**Searching over the biaxial strain in its plane for a wanted minimum optical phonon frequency in WS2 (single layer)**

The target for WS2 (single layer) is a minimum optical phonon frequency of 291 cm⁻¹, within 1 cm⁻¹. The setting to find is the biaxial strain in its plane, and LDA calculations in VASP 6.6.1 are used for it. Keep in mind that runs are restricted to -1.5, 0, +1.5 and +3 %.

The search begins at 0 %, with a result of 299 cm⁻¹.

That is too high. One run alone does not tell which way to go, so the next is at +3 %. It gives 290 cm⁻¹.

Good enough. The search is finished.